At which biaxial strain in the (0001) plane does the minimum direct gap of Se (P3_121) reach 0.841 eV, within 0.020 eV? We answer this with SCAN calculations in VASP. The structures used here were obtained from an earlier relaxation with PBE+D3(BJ). No setting other than -0.75, 0, +0.75 and +1.5 % can be sampled.

At +0.75 %, the initial calculation yields 0.809 eV. Too low, but a single point leaves the direction open, so a second run follows at 0 %. It yields 0.718 eV.

The wrong direction was taken, so the next run lies on the other side, at +1.5 %. It gives 0.891 eV. Neither +0.75 % nor +1.5 %, which are neighbours in the set of available settings, reaches the target of 0.841 eV within the tolerance, although their results lie on opposite sides of it. +0.75 % gives the closest value, 0.809 eV. A linear estimate places the target at roughly +1.04 %.

For reference, each run is listed below in order of execution.

| strain (%) | minimum direct gap (eV) |
|---|---|
| 0.75 | 0.809 |
| 0 | 0.718 |
| 1.5 | 0.891 |